The question addressed was at what biaxial strain in the (100) plane the strain normal to the plane of RbCuAgBr4 (P4_2/mmc) would be -0.68 %, with a tolerance of 0.10 %. It was answered by a series of PBEsol calculations in the unnamed code. No settings other than -2, -1, +1 and +2 % could be used for the runs.

A first calculation was carried out at +2 % and gave -1.37 %. The current value was too low, and because a crystal that is stretched in a plane usually gets thinner across it, the search turned to the side this implied. At +1 % the result was -0.70 %. With -0.70 % at +1 %, the target of -0.68 % was met. In total, two runs were made.